**Finding the biaxial strain in the (0001) plane that gives Ta2NbMoP4 (P3m1) a chosen volume per atom**

The question is which biaxial strain in the (0001) plane brings the volume per atom of Ta2NbMoP4 (P3m1) to 15.38 Å³, within 0.06 Å³. Calculations with WC in SIESTA 5.4.2 answer it. The available settings are 0, +1.5, +3 and +4.5 %. No others can be run.

First setting: 0 %. Result: 15.28 Å³.

So far the result is too low. Since stretching a crystal usually gives it more volume, the next setting is +1.5 %. It gave 15.56 Å³.

Settings 0 % and +1.5 % are neighbours. Their results enclose 15.38 Å³. Neither is within the tolerance. The nearest result belongs to 0 %: 15.28 Å³. A linear estimate gives about +0.5 %.